We now use VASP and PBE to find out at what strain along [010] under uniaxial stress the uniaxial stress of HfO2 (P2_1/c) comes to −2.72 GPa, allowing a tolerance of 0.50 GPa. You cannot pick any setting you like, though. A run can be carried out at -2, -1, +1 and +2 % only.

At −2 %, the first run comes out at −5.12 GPa. So far the value is too low. Since more stretching needs more tensile stress, the next setting to try is −1 %, which gives −2.58 GPa. This is near enough to −2.72 GPa, so we stop after two runs. An interpolation between the runs suggests that exactly −2.72 GPa lies at about −1.06 %.